Calculations with PBE in VASP 6.6.1 are used to find the pressure at which the lattice parameter c of KGeAsCl2 (P-6m2) equals 8.5133 Å to within 0.0200 Å. Only the settings 0, 1.5, 3 and 4.5 GPa were available for the runs.

First, 0 GPa is tried, giving 8.8425 Å. It is known that pressure usually shortens the lattice parameters. With the present value too high, the next run therefore uses 1.5 GPa, which yields 8.6934 Å. Linear estimation from the last two runs gives about 3.3 GPa. Of the available settings, 3 GPa lies nearest, and it yields 8.5697 Å. The direction was right but the step too small, so the run continues further at 4.5 GPa, which yields 8.4662 Å. Between the neighbouring settings 3 GPa and 4.5 GPa, the results bracket the target of 8.5133 Å without either falling inside the tolerance. The search therefore finds no suitable setting. Closest is 4.5 GPa, which gives 8.4662 Å, and a straight line between the two results meets the target at about 3.8 GPa.

Gathered here, in order of execution, are all the runs discussed in the preceding paragraphs.

| pressure (GPa) | c (Å) |
|---|---|
| 0 | 8.8425 |
| 1.5 | 8.6934 |
| 3 | 8.5697 |
| 4.5 | 8.4662 |